# Locating the biaxial strain in the (001) plane at which HfSi4GeN8 (Pm) reaches a set minimum direct gap

The aim is to find the biaxial strain in the (001) plane at which HfSi4GeN8 (Pm) has a minimum direct gap of 2.60 eV, to within 0.02 eV. Calculations use optB86b-vdW in VASP 6.6.1. Before these calculations, all structures were relaxed with a different method, PBEsol. We can run the calculation at -2.4, -1.2, 0, +1.2 and +2.4 %, but not at any other setting.

The first run, at +2.4 %, gives 3.07 eV.

Run one was made at the edge of the available settings. Its value was too high, which leaves settings on one side only. Setting +1.2 % comes next and gives 3.01 eV.

Since the last step fell short, we go on to -1.2 %, which returns 2.77 eV.

A linear estimate from the last two runs puts the target near -2.9 %. We run at -2.4 %, the closest available setting, and obtain 2.60 eV.

With this, the target is met and the search is complete.